Which of 12 crystals of two elements reaches a minimum direct gap of 0.80 eV, within 0.20 eV? We answer this with revPBE in SIESTA, calculating one candidate at a time. All structures use geometries that PBE relaxed beforehand.

The following table gives the known mean atomic mass for all candidates.

```
candidate,structure,mean atomic mass (u)
Si5Ge3,P-43m,45
Si5Ge,P3m1,36
ZrO2,Pca2_1,41
Al2O3,R-3c,20
Al2O3,R-3,20
Ga2O3,R-3c,37
SnC,P3m1,65
SiO2,P3_221,20
CoSb3,Im-3,106
TiO2,P3_221,27
SiC,P3m1,20
GaN,wurtzite,42
```

This trend holds for crystals of two elements in earlier results: as the mean atomic mass gets higher, the minimum direct gap mostly gets smaller. It guides which candidate comes next.

CoSb3 comes first and gives a minimum direct gap of 0.16 eV. The result falls short of the target. We pick SnC, with a lower mean atomic mass of 65 u, and obtain 0.89 eV. This crystal meets the target, and the search ends.